This search asks which of 10 crystals of space group P-3m1 that contain oxygen reaches an elastic constant C13 of 105.6 GPa, within 4.0 GPa. The elastic constant C13 is computed for a single candidate at each step, with PET-OMat-S+D3(BJ) in UPET. Earlier work has given us the volume per atom for all candidates, shown in the following table.

```json
[
  {"candidate": "Sc2O3", "volume per atom (Å³)": 11.0},
  {"candidate": "K3Cr2CuO8", "volume per atom (Å³)": 14.6},
  {"candidate": "Lu2O3", "volume per atom (Å³)": 12.4},
  {"candidate": "K3Cr2AgO8", "volume per atom (Å³)": 16.0},
  {"candidate": "Gd2O3", "volume per atom (Å³)": 14.1},
  {"candidate": "Y2O3", "volume per atom (Å³)": 13.5},
  {"candidate": "ZrMo2O8", "volume per atom (Å³)": 16.6},
  {"candidate": "In2O3", "volume per atom (Å³)": 12.6},
  {"candidate": "K3LiCr2O8", "volume per atom (Å³)": 14.8},
  {"candidate": "La2O3", "volume per atom (Å³)": 16.2}
]
```

Earlier results give us a hint for crystals of space group P-3m1 that contain oxygen. Those whose volume per atom is larger mostly have an elastic constant C13 that is lower, so we pick candidates with that in mind.

For ZrMo2O8, the first candidate, we obtain 21.2 GPa. We need to go up, so we try a smaller volume per atom: Y2O3 at 13.5 Å³, which gives 100.7 GPa. The value falls short, so we look for a smaller volume per atom. In2O3 has 12.6 Å³ and gives 106.3 GPa. That matches the target of 105.6 GPa, so this is the crystal we were looking for, found after three runs.